### Candidates for a given effective electron mass among crystals of space group P4/nmm

Among 10 crystals of space group P4/nmm, a crystal with an effective electron mass of 0.533 mₑ, within 0.010 mₑ, is sought. Candidates are calculated one after the other with r2SCAN+D3(BJ) in VASP 6.6.1.

Earlier calculations provide the minimum direct gap of every candidate, as shown below.

| candidate | minimum direct gap (eV) |
|---|---|
| BaCuSeF | 1.729 |
| SrPbBr4 | 3.296 |
| BaPbF4 | 4.628 |
| PbO | 2.674 |
| BaCuTeF | 1.205 |
| CaPbF4 | 4.711 |
| SrPbH4 | 1.009 |
| SrPbF4 | 4.702 |
| BaCuSF | 1.869 |
| MgSnO2 | 1.988 |

Earlier results for crystals of space group P4/nmm show that those with a larger minimum direct gap mostly have a larger effective electron mass. This trend is used to guide the choice of candidates. A first calculation was made for BaCuSF, giving 0.486 mₑ. Since the result was too low, MgSnO2 was chosen next for its larger minimum direct gap of 1.988 eV. A value of 0.538 mₑ was obtained. The target of 0.533 mₑ is met by this crystal, so the search is ended here.